Using PBEsol in the unnamed code, the formation energy of 14 crystals that contain strontium is calculated one candidate at a time until one lies within 0.0900 eV/atom of −0.7211 eV/atom.

The table below lists the volume per atom of each candidate from earlier calculations.

| candidate | volume per atom (Å³) |
|---|---|
| Sr2NF (Fd-3m) | 18.43 |
| SrNiS3 (P6_3/mmc) | 19.22 |
| Sr3Zn4Sb4 (Immm) | 25.45 |
| SrCd2AsP (P4mm) | 27.04 |
| Sr2CoCu2S2O2 (I4/mmm) | 14.89 |
| SrYCoO4 (I4mm) | 11.59 |
| KSrZr2O6 (P4/mmm) | 14.27 |
| SrGa4 (I4/mmm) | 20.53 |
| Sr2Mn2ZnPb3 (I4mm) | 27.43 |
| Sr3Si2P4 (C2/c) | 24.35 |
| SrReF6 (R-3m) | 13.47 |
| SrZn2O3 (Immm) | 12.18 |
| SrSc2TiO6 (P4/mmm) | 12.33 |
| Sr2RuPbO6 (P4/mmm) | 13.77 |

Since earlier results for crystals that contain strontium mostly pair a larger volume per atom with a higher formation energy, the candidates are chosen accordingly. Starting with Sr2Mn2ZnPb3, the result is 0.0798 eV/atom. This lies above the target. With its smaller volume per atom of 24.35 Å³, Sr3Si2P4 is calculated next and gives −0.9039 eV/atom. A straight line through the last two results puts the target at a volume per atom of about 24.92 Å³. Of the remaining candidates, Sr3Zn4Sb4 comes nearest (25.45 Å³) and gives −0.4861 eV/atom. For the target of −0.7211 eV/atom, the computed values and the search rule place the required volume per atom between 24.35 Å³ and 25.45 Å³. No remaining candidate has volume per atom in this range, so the search was stopped after three runs. The nearest value obtained was −0.9039 eV/atom, for Sr3Si2P4.